Looking through crystals that contain calcium for the right band gap

Which of these 12 crystals that contain calcium has a band gap of 4.937 eV, within 0.200 eV? I calculated the band gap one candidate at a time with mBJ in VASP 6.6.1. The crystal structures were relaxed with PBE beforehand.

For reference, the mean atomic mass of each candidate, known beforehand:

| candidate | mean atomic mass (u) |
|---|---|
| Ca2TiSnO6 (Pmm2) | 34 |
| CaYAlO4 (I4mm) | 31 |
| Ca3PbF8 (Cmmm) | 40 |
| CaC2 (I4/mmm) | 21 |
| CaLiInF6 (P-31c) | 31 |
| CaTi2PbO6 (P4mm) | 44 |
| CaTiO3 (R-3) | 27 |
| CaZnCd2O4 (Cm) | 49 |
| CaYGaO4 (I4mm) | 38 |
| CaTi2PbO6 (I4mm) | 44 |
| CaSnB2O6 (R-3) | 28 |
| Ca2ZrHfS6 (R3) | 54 |

For crystals that contain calcium, previous results show the band gap is mostly smaller where the mean atomic mass is higher. We use this to pick the next candidate.

First candidate: Ca2TiSnO6. Its band gap comes out at 3.818 eV.

Too low. Going to a lower mean atomic mass, I picked CaSnB2O6 (28 u), which gives 5.301 eV.

The result is above the target, so the next candidate should have a higher mean atomic mass. CaYAlO4 has 31 u and comes out at 5.022 eV.

That is the one. Finished after three runs.